# Mg3Sb2 (P-3m1): strain normal to the plane against biaxial strain in the (11-20) plane

This run series determines the biaxial strain in the (11-20) plane at which the strain normal to the plane of Mg3Sb2 (P-3m1) reaches 0.422 %, within 0.080 %. Each run is an r2SCAN calculation in VASP 6.6.1. Only the settings -1, -0.5, +0.5 and +1 % are available for runs.

The starting setting is +0.5 %. The calculated value there is -0.367 %. The current value is too low. It is known that a crystal that is stretched in a plane usually gets thinner across it. The search therefore moves to -1 %, which gives 0.788 %. The last two results define a straight line. This line meets the target at about -0.52 %. The next run uses the nearest setting, -0.5 %, and gives 0.389 %. The result is close enough to the target. The search finishes after three runs.